**A survey of films with (110) faces that contain oxygen for a chosen ionisation energy**

The question here is which of 16 films with (110) faces that contain oxygen has an ionisation energy of 7.91 eV, within 0.20 eV, with the ionisation energy calculated for one candidate at a time at the r2SCAN level in VASP 6.6.1. All crystals were first relaxed at the PBEsol level, and these structures were then used throughout.

For each of the candidates, the band gap has already been calculated in earlier work, and these values are collected in the table below.

\begin{tabular}{lrrr}
\hline
candidate & crystal structure & film & band gap (eV) \\
\hline
KTi2AlO6(110) & Amm2 & 6.4 Å & 0.7 \\
NbGaO4(110) & C2/m & 10.8 Å & 3.8 \\
SiGeO4(110) & I4\_1md & 4.3 Å & 3.7 \\
Lu2Si2O7(110) & C2/m & 10.6 Å & 4.7 \\
TiO2(110) & I4\_1/amd & 6.7 Å & 2.6 \\
SrO(110) & rock salt & 5.4 Å & 1.5 \\
MgZnO2(110) & P4/mmm & 10.6 Å & 1.9 \\
ZrO2(110) & I4\_1/amd & 8.5 Å & 4.1 \\
BaSrO2(110) & P4/mmm & 10.7 Å & 2.4 \\
Zn2SO(110) & P4/mmm & 9.5 Å & 1.1 \\
Mg2Cd3O5(110) & – & 9 Å, Mg at the surface & 1.3 \\
CdO(110) & zinc blende & 9.0 Å & 0.7 \\
LuVO4(110) & I4\_1/amd & 9.9 Å & 3.0 \\
La2YCu3O6(110) & C2/m & 3.6 Å & 2.1 \\
Ge2N2O(110) & Cmc2\_1 & 19.7 Å & 2.6 \\
MgO(110) & rock salt & 6.0 Å & 2.5 \\
\hline
\end{tabular}

Since earlier results for films with (110) faces that contain oxygen show that those with a larger band gap mostly have a higher ionisation energy, the band gap of each candidate offered a guide to where its ionisation energy would lie.

TiO2(110) is taken as the first candidate and yields 6.81 eV. The value lies below the target, which points to a candidate whose band gap is larger. For SiGeO4(110), with 3.7 eV, the result is 9.09 eV. A straight line through the last two points indicates a band gap of about 3.1 eV, and LuVO4(110), whose band gap of 3.0 eV is the nearest among the rest, returns 8.03 eV. This value matches the target of 7.91 eV within the tolerance, so this crystal is the one sought.